We seek a crystal with an ionisation energy of 6.2 eV, within 0.1 eV, among 9 films that contain arsenic. Each candidate is calculated in turn with HSE06+D3(BJ), using VASP. The geometries used here come from an earlier relaxation with PBE.

The table below lists the band gap for each candidate. These values come from earlier calculations.

```
candidate,crystal structure,film,band gap (eV)
Al3Ga2As3P2(100),Imm2,8.0 Å,1.905
Al4AsP3(11-20),R3m,3.9 Å,2.955
GaIn2Sb2As(100),Imm2,8.9 Å,1.361
GaInAs2(11-20),P3m1,8.4 Å,1.748
Al3SbAsP(11-20),P3m1,4.1 Å,2.575
Al2AsP(11-20),R3m,7.9 Å,1.963
Al2GaAsP2(11-20),P3m1,3.9 Å,2.785
AlGa2SbAs2(11-20),P3m1,8.3 Å,1.539
In2SbAs(11-20),R3m,9.1 Å,1.215
```

For films that contain arsenic, those with a larger band gap have mostly shown a higher ionisation energy in earlier results. The choice of the next candidate follows this pattern.

1. First, AlGa2SbAs2(11-20) is examined. Its ionisation energy is 5.3 eV.
2. The target lies above this value. The next crystal should have a larger band gap, and Al3SbAsP(11-20), at 2.575 eV, is chosen. Its result is 6.0 eV.
3. Drawing a straight line through the two latest results gives a band gap of roughly 2.871 eV. Among those left, Al4AsP3(11-20) lies nearest, at 2.955 eV. It yields 6.4 eV.
4. The last two results define a straight line that meets the target at a band gap near 2.765 eV. The candidate Al2GaAsP2(11-20), with 2.785 eV, comes closest. The calculation gives 6.2 eV.

With this result the sought crystal is found. The search is complete.